The aim was to find which of 12 films with (10-10) faces had a surface energy of 1.359 J/m², within 0.020 J/m². The surface energy was calculated with CHGNet 0.3.0 in the chgnet package for one candidate at a time. For each candidate, the mean nearest-neighbour distance obtained in earlier calculations is listed in the table that follows.

| candidate | crystal structure | film | mean nearest-neighbour distance (Å) |
|---|---|---|---|
| AlN(10-10) | P6_3/mmc | 14.3 Å | 1.89 |
| FeSe(10-10) | NiAs type | 9.9 Å | 2.50 |
| Al(10-10) | hcp | 14.8 Å | 2.81 |
| CrTe(10-10) | NiAs type | 7.1 Å | 2.79 |
| ZnS(10-10) | P6_3mc | 7.8 Å | 2.26 |
| NiTe(10-10) | NiAs type | 3.4 Å | 2.60 |
| ZnSe(10-10) | wurtzite | 7.0 Å | 2.41 |
| VP(10-10) | NiAs type | 10.9 Å | 2.36 |
| CrSe(10-10) | NiAs type | 6.5 Å | 2.60 |
| CrAg2O2(10-10) | P-3m1 | 10.1 Å | 2.08 |
| MnPdTe2(10-10) | P-3m1 | 10.7 Å | 2.78 |
| Mg6Te2SeS3(10-10) | P31m | 6.4 Å | 2.48 |

Among films with (10-10) faces, a larger mean nearest-neighbour distance had been found mostly to go with a lower surface energy in earlier results. The search made use of this trend.

The search began with VP(10-10), which gave a surface energy of 0.715 J/m². As the value fell short of the target, the next candidate was AlN(10-10), whose mean nearest-neighbour distance was smaller at 1.89 Å. The result was 1.364 J/m². With this result the search was complete, as the crystal met the target.